The task is set for WMoS4 (P-6m2). At which pressure does its lattice parameter a come to 3.1167 Å, within 0.0020 Å? Calculations with PBE+D3(BJ) in GPAW are used to answer this. The runs are limited to 0, 2, 4 and 6 GPa.

The first run is made at 0 GPa. It gives 3.1506 Å. The present value is too high. The side to search is set by a known relation: pressure usually shortens the lattice parameters. Accordingly 4 GPa is used. It yields 3.1179 Å. The result is close enough to 3.1167 Å, and the search is complete.